This entry records a search among 12 crystals that contain indium for one with a shear modulus of 36.5 GPa, to within 2.0 GPa. Candidates are calculated one after another using PET-OMAD-S+D3(BJ) in UPET 0.3.1. From previous calculations, the following values of the formation energy are known for the candidates.

| candidate | structure | formation energy (eV/atom) |
|---|---|---|
| Al2GaInSb4 | P1 | −0.021 |
| ScGa2In3As6 | Cm | −0.244 |
| In2Cu2SeS3 | C2 | −0.495 |
| AlIn2SbAs2 | Imm2 | −0.107 |
| ScAl4InN6 | Cm | −1.309 |
| ZnIn2Se4 | Ama2 | −0.500 |
| AlGaInP3 | Cm | −0.328 |
| YScInN3 | Imm2 | −1.350 |
| Ga3In2P5 | R3m | −0.255 |
| YAl2In2N5 | Cm | −0.902 |
| AlGaInN3 | Cm | −0.739 |
| AlGaInSbAs2 | C2 | −0.148 |

Among crystals that contain indium, a higher formation energy has in earlier results mostly gone with a lower shear modulus, and the selection is made accordingly.

The search began with AlIn2SbAs2. Its shear modulus came out as 25.1 GPa. The value lies below the target. The next calculation was for Ga3In2P5, which has a lower formation energy (−0.255 eV/atom), and the result was 36.5 GPa. The result matches the target of 36.5 GPa, so this is the crystal that was looked for. The search took two runs.